Biaxial strain in the (001) plane required for a target in-plane stress in ZrTiGe2O8 (P2)

This search determines the biaxial strain in the (001) plane that gives ZrTiGe2O8 (P2) an in-plane stress of -2.9 GPa within 0.5 GPa. Each run is a rigid-ion Morse calculation in LAMMPS 22 Jul 2025. No runs can be made at settings other than -1.5, -0.75, +0.75 and +1.5 %.

The first run, at +0.75 %, gives 2.6 GPa. So far the result is too high. It is known that more stretching needs more tensile stress. This points to -0.75 % as the next setting, and it gives -2.6 GPa. This run is within the tolerance. No further settings are tried.